At which biaxial strain in the (001) plane does the density of TaNbAsP (Pmm2) reach 9.52 g/cm³, within 0.01 g/cm³? Calculations with PBE in CP2K answer this. Calculations can be done for -1.5, -0.75, 0, +0.75 and +1.5 % and for no other setting.

We start at 0 %. The result is 9.37 g/cm³. So far the result is too low. Since stretching a crystal usually lowers its density, the next run uses −0.75 %. The result is 9.45 g/cm³.

A linear estimate from the last two runs points to about −1.41 %. We run at −1.5 %, the closest setting available. The result is 9.52 g/cm³. This result meets the target. The search stops after three runs.